Biaxial strain in the (001) plane required for a target band gap in MnCl2 (R-3m)

The question considered is which biaxial strain in the (001) plane brings the band gap of MnCl2 (R-3m) to 4.79 eV, with a tolerance of 0.01 eV. It is answered by HSE06 calculations in Quantum ESPRESSO. The crystal structures were relaxed beforehand with rev-vdW-DF2. The search is restricted to the computed settings, namely -3, -2, -1 and 0 %.

The search begins at 0 %, where the result is 4.86 eV.

The search began at the end of the range of settings. That result exceeded the target, which leaves settings in only one direction. Accordingly, −1 % followed, with a result of 4.79 eV. With this result the target of 4.79 eV is met within the tolerance, and the search ends.